### Finding the isotropic strain that gives CsPbBr3 (cubic perovskite) the volume per atom we want

For CsPbBr3 (cubic perovskite), we look for the isotropic strain that brings the volume per atom to 43.51 Å³, within 0.20 Å³. Each run uses PBEsol in the unnamed code. The settings we can actually compute are 0, +0.6, +1.2, +1.8, +2.4 and +3 %, and that is the full list.

The first run, at 0 %, gives 40.50 Å³. Right now we are too low. Here the physics helps: a stretched lattice has more volume per atom. That points us to +0.6 %, which gives 41.23 Å³. A straight line through our last two results says about +2.47 %. We pick +2.4 %, the setting nearest to it, and get 43.48 Å³. That is within the tolerance, so we stop here after three runs.